## Finding the biaxial strain in the (10-10) plane at which BeO (wurtzite) reaches a set density

Question: at which biaxial strain in the (10-10) plane does the density of BeO (wurtzite) reach 2.905 g/cm³, within 0.005 g/cm³? I answer it with PBEsol calculations in VASP. I can only run the calculations at 0, +0.8, +1.6 and +2.4 %.

Starting point: 0 %, giving 3.014 g/cm³. The value so far is too high. Since stretching a crystal usually lowers its density, I moved to +1.6 %, which gives 2.943 g/cm³. Drawing a straight line through the last two results, I expect the target near +2.46 %. I run the closest setting, +2.4 %, and get 2.908 g/cm³. Close enough to 2.905 g/cm³. I stop the search after three runs.

Table of all runs so far, in the order made:

```json
[
  {"strain (%)": 0, "density (g/cm³)": 3.014},
  {"strain (%)": 1.6, "density (g/cm³)": 2.943},
  {"strain (%)": 2.4, "density (g/cm³)": 2.908}
]
```